PW91 calculations in SIESTA 5.4.2, one candidate at a time, are used to find which of 10 crystals that contain tantalum has a band gap of 1.83 eV to within 0.07 eV.

Known mean nearest-neighbour distances of the candidates, from earlier calculations:

```
candidate,structure,mean nearest-neighbour distance (Å)
TaNbC2,P4/mmm,2.24
TaNbP2O10,P4mm,1.63
TaAl3,I4/mmm,2.73
TaVO5,Pmc2_1,1.78
TaAgO3,R-3c,2.10
TaNbV2O10,Amm2,1.78
Ta2Cu,P4/mmm,2.60
Hf4Ta2CN5,P-3m1,2.23
TaW2O8,Cmmm,1.95
TaCuO3,R-3c,2.02
```

For crystals that contain tantalum, earlier results link mean nearest-neighbour distance and band gap: where the mean nearest-neighbour distance is larger, the band gap is mostly smaller. This sets the order of the search.

The first candidate is TaW2O8. Its band gap comes out as 0.00 eV.

The result is too low. Moving to a smaller mean nearest-neighbour distance, TaVO5 at 1.78 Å gives 1.79 eV.

TaVO5 is within tolerance (1.79 eV). Total: two runs.